### Screening crystals that contain tin by formation energy

Which of the 14 crystals that contain tin has a formation energy of −0.48 eV/atom, within 0.06 eV/atom, is found by calculating candidates in turn with PET-OMat-S in UPET.

For each candidate, the mean nearest-neighbour distance is already available from previous calculations:

| candidate | structure | mean nearest-neighbour distance (Å) |
|---|---|---|
| Na2SnPb | P6_3/mmc | 3.17 |
| Mg2Zn3SnSe3S3 | P31m | 2.48 |
| Si4Sn3C9 | P3m1 | 1.86 |
| Si8GeSn3 | P1 | 2.42 |
| NiCuSnBi | Pmm2 | 2.59 |
| Mg2SnSe2S | I4mm | 2.66 |
| MgZnGeSnN4 | P1 | 1.98 |
| Au5Pd3Sn8 | P-3m1 | 2.80 |
| Sn3Pb5Se8 | P2/m | 3.05 |
| Y2ZnPdSn4 | P4/mmm | 3.15 |
| Si2Ge7Sn | Imm2 | 2.47 |
| Mg2ZnNiSn2 | R3m | 2.64 |
| Ge4Sn | I-4m2 | 2.56 |
| Si2SnC5 | Cm | 1.74 |

Within crystals that contain tin, earlier results show that candidates with a larger mean nearest-neighbour distance mostly have a lower formation energy. The next candidate is chosen accordingly.

1. The search begins with Si2Ge7Sn, which gives 0.04 eV/atom.
2. Too high. Next is a crystal with a larger mean nearest-neighbour distance, namely Au5Pd3Sn8 (2.80 Å), which gives −0.32 eV/atom.
3. A line through the last two points meets the target at a mean nearest-neighbour distance of about 2.95 Å. Sn3Pb5Se8, with 3.05 Å, lies closest and yields −0.52 eV/atom.

The tolerance is met, and the search ends with this crystal.